## How to search crystals of space group P-4m2 for a target band gap

The task is to pick, from 10 crystals of space group P-4m2, a crystal whose band gap is 0.61 eV, give or take 0.09 eV. Each candidate is calculated in turn with rSCAN, using VASP. Before these calculations, the crystal structures had been relaxed with PBE. To guide the search, we can use the mean atomic mass, which is known for all candidates. Here it is:

| candidate | mean atomic mass (u) |
|---|---|
| ZnPbTe2 | 131.94 |
| In4SbAsP2 | 89.74 |
| GaAlSb2 | 85.06 |
| ScNbO4 | 33.64 |
| Li2TaTe2 | 90.01 |
| LaNbO4 | 49.30 |
| MgZnTe2 | 86.22 |
| YTaN2F2 | 55.98 |
| YNbO4 | 40.97 |
| LuTaN2F2 | 70.32 |

Among crystals of space group P-4m2, a higher mean atomic mass mostly goes together with a smaller band gap, as earlier results show. This gives us a useful hint for choosing the next candidate.

1. We start with In4SbAsP2, whose band gap comes out as 0.00 eV.
2. Too low. So the next pick has a lower mean atomic mass. LuTaN2F2, with 70.32 u, gives 2.51 eV.
3. The last two results define a straight line, and that line meets the target at a mean atomic mass of about 85.02 u. Of the remaining candidates, GaAlSb2, with 85.06 u, is the best match. It gives 0.62 eV.

This falls within the tolerance, so the search is complete after three runs, and this crystal is our answer.